### Finding the share of Cd replaced by Zn that gives CdO (P6_3/mmc) a chosen lattice parameter a

The question here is which share of Cd replaced by Zn brings the lattice parameter a of CdO (P6_3/mmc) to 3.6766 Å within 0.0200 Å. It is answered with OFR2 calculations in VASP 6.6.1. At settings other than 0, 16.7, 50, 83.3 and 100 %, no runs could be done.

At 16.7 %, the first calculation gives 3.7884 Å. This is too high, and one run does not show which way to go, so a second run is made at 50 %. It gives 3.6886 Å. This meets the target within the tolerance, which ended the search.